To find the pressure at which CaClF (P4/nmm) has a basal-plane lattice thermal conductivity at 300 K of 5.1 W/(m K) (within 0.2 W/(m K)), I ran a series of PBEsol calculations with Quantum ESPRESSO. We can run the calculation at 0, 2, 4 and 6 GPa and at no other setting.

Starting at 0 GPa, the calculation yields 3.9 W/(m K). The first run used the setting at the very end of the range, and its result was too low, so the search continued with the settings on the only side left, beginning with 2 GPa. It gave 5.1 W/(m K). That is within the tolerance of the target, so the search stops here.